**Identifying which of the crystals of space group C2 meets a set Young's modulus**

Calculations with PET-OMat-S in UPET were run on one candidate at a time to find which of 11 crystals of space group C2 had a Young's modulus of 78.13 GPa, within 6.00 GPa. For each candidate, volume per atom was available from earlier calculations and is shown here.

| candidate | volume per atom (Å³) |
|---|---|
| Al3InAg4Se8 | 26.166 |
| GaIn3Hg2Se8 | 29.908 |
| Zn4Te2SeS | 25.587 |
| YSc2In3N6 | 12.840 |
| Sc3B5N8 | 10.233 |
| Ge4Se5S3 | 28.378 |
| NbCrP8 | 16.188 |
| Ni5PdC2 | 10.443 |
| In4SbAsP2 | 29.603 |
| TaAlAs | 16.445 |
| Al7Sb4P3 | 25.688 |

In earlier results for crystals of space group C2, a lower Young's modulus was mostly found where the volume per atom was larger. This trend guided the search. Starting with YSc2In3N6, the result was 238.30 GPa. The value was too high. The search moved to a larger volume per atom with GaIn3Hg2Se8 (29.908 Å³), which gave 35.85 GPa. A straight line through the last two results put the target at a volume per atom of about 26.343 Å³. Of the remaining candidates, Al3InAg4Se8 came nearest, with 26.166 Å³, and it gave 42.49 GPa. Since the last result fell short of the target, Zn4Te2SeS was tried next, as its volume per atom of 25.587 Å³ was smaller. It gave 63.50 GPa. Being too low, the value called for a crystal with a smaller volume per atom. TaAlAs, at 16.445 Å³, was chosen and gave 192.79 GPa. The search ended without a match. Based on the results so far and the rule that guided the search, the wanted crystal was expected to have a volume per atom between 16.445 Å³ and 25.587 Å³, but none of the untried candidates fell in that range. The closest result was that of Zn4Te2SeS, at 63.50 GPa.